We look for a crystal with a minimum direct gap of 3.906 eV, allowing 0.200 eV. There are 13 candidates, all crystals that contain magnesium. The calculations use mBJ in VASP, one candidate at a time. The crystal structures were relaxed beforehand with a different method, PBE. Known values of the mean atomic mass for all candidates:

```json
[
  {"candidate": "MgSiO3", "structure": "Ibam", "mean atomic mass (u)": 20.08},
  {"candidate": "Mg2SiGeO6", "structure": "Cm", "mean atomic mass (u)": 24.53},
  {"candidate": "MgTiO3", "structure": "P4mm", "mean atomic mass (u)": 24.03},
  {"candidate": "MgZn2CdO4", "structure": "Pm", "mean atomic mass (u)": 41.43},
  {"candidate": "MgCuP", "structure": "Pnma", "mean atomic mass (u)": 39.61},
  {"candidate": "MgSnN2", "structure": "P3m1", "mean atomic mass (u)": 42.76},
  {"candidate": "MgZn2CdSe4", "structure": "Pm", "mean atomic mass (u)": 72.92},
  {"candidate": "Mg2ZnO3", "structure": "Immm", "mean atomic mass (u)": 27.00},
  {"candidate": "LaMgAlO4", "structure": "I4mm", "mean atomic mass (u)": 36.31},
  {"candidate": "Mg2SiSnO6", "structure": "Cm", "mean atomic mass (u)": 29.14},
  {"candidate": "Mg4CdSe5", "structure": "I-4m2", "mean atomic mass (u)": 60.45},
  {"candidate": "MgZnTe2", "structure": "P3m1", "mean atomic mass (u)": 86.22},
  {"candidate": "MgTiO3", "structure": "I4/mcm", "mean atomic mass (u)": 24.03}
]
```

The rule for crystals that contain magnesium is simple. A higher mean atomic mass mostly comes with a smaller minimum direct gap. So mean atomic mass guides the search. We begin with MgZn2CdO4 and get 2.474 eV. The value is too low. A lower mean atomic mass should help, so we try MgTiO3 (P4mm) (24.03 u). It gives 4.248 eV. A linear estimate from the last two results gives a mean atomic mass of about 27.38 u. The closest remaining candidate is Mg2ZnO3 (27.00 u). Its result is 5.210 eV. The result for Mg2ZnO3 moved away from the target. This goes against the rule of thumb. So the mean atomic mass is not all that counts. The search goes on. Since the result is too high, the next candidate should have a higher mean atomic mass. MgCuP, at 39.61 u, gives 1.229 eV. A straight line through the last two results puts the target at a mean atomic mass of about 31.13 u. Of those left, Mg2SiSnO6 comes nearest, with 29.14 u. It gives 4.085 eV. This crystal matches the target. The search ends.